The search looks among 11 crystals that contain iodine for one with a Fermi velocity of 6.32 ×10⁵ m/s, within 0.10 ×10⁵ m/s. Each candidate is calculated in turn with PBEsol in GPAW.

The mean atomic mass is already available for each candidate. It is shown in the table.

| candidate | structure | mean atomic mass (u) |
|---|---|---|
| Hg2PI | P3m1 | 140 |
| Hg2AsI | P3m1 | 151 |
| SrTiI2 | P-3m1 | 97 |
| Cd2AsI | P3m1 | 107 |
| Zn2AsI | P-6m2 | 83 |
| Hg2BiI | P3m1 | 184 |
| Cu2IN | C2 | 67 |
| Hg2SbI | P3m1 | 162 |
| AuAsPI | Pmm2 | 107 |
| Hg2AsI | R-3m | 151 |
| AlCuIN | R3m | 58 |

The search was guided by earlier results for crystals that contain iodine. In these, the Fermi velocity is mostly higher where the mean atomic mass is higher.

The first candidate is Cd2AsI. Its Fermi velocity is 4.35 ×10⁵ m/s. The result is too low. The next crystal, Hg2AsI (P3m1), has a higher mean atomic mass of 151 u. It yields 6.66 ×10⁵ m/s. A straight line through the two latest results points to a mean atomic mass near 145 u. Hg2PI has a mean atomic mass of 140 u, the closest among those left. The result is 6.36 ×10⁵ m/s. This is the crystal that was looked for. No further crystals were checked.